# Determination of the share of Mo replaced by Ir at which RuMo3Si8 (Cmmm) attains a target mean nearest-neighbour distance

It was to be determined at which share of Mo replaced by Ir the mean nearest-neighbour distance of RuMo3Si8 (Cmmm) comes to 2.4819 Å within 0.0020 Å. Calculations were performed with VASP 6.6.1 at the PBEsol level. No runs can be carried out except at 0, 33.3, 66.7 and 100 %.

At 100 %, a value of 2.4419 Å was obtained in the first run. A value below the target was obtained in the first run, which used a setting at one end of the range. The search is therefore continued on the one remaining side, with 66.7 %. The result is 2.4629 Å. The last two results, joined by a straight line, place the target at about 37 %. At 33.3 %, the nearest setting available, 2.4685 Å was obtained. Although the change was in the right direction, it was insufficient. A run at 0 %, further on, yielded 2.4806 Å. This lies within the tolerance, and the search is ended.